# Search over biaxial strain in the (100) plane for a target band gap of LaLuO3 (Pnma)

Calculations with PBEsol in VASP are used to find the biaxial strain in the (100) plane at which the band gap of LaLuO3 (Pnma) comes to 3.989 eV, within 0.008 eV. The choice of setting is confined to -3.6, -2.4, -1.2 and 0 %, as runs cannot be performed anywhere else.

A first run was made at 0 %, giving 4.160 eV. The first run was made at an end of the available range, and the value obtained was too high. Only settings on one side therefore remain, and −1.2 % is used next. A value of 4.124 eV is obtained. Since the last step moved in the right direction but fell short, a run further on, at −3.6 %, was made and gave 3.994 eV. The tolerance is met, so the search is ended here.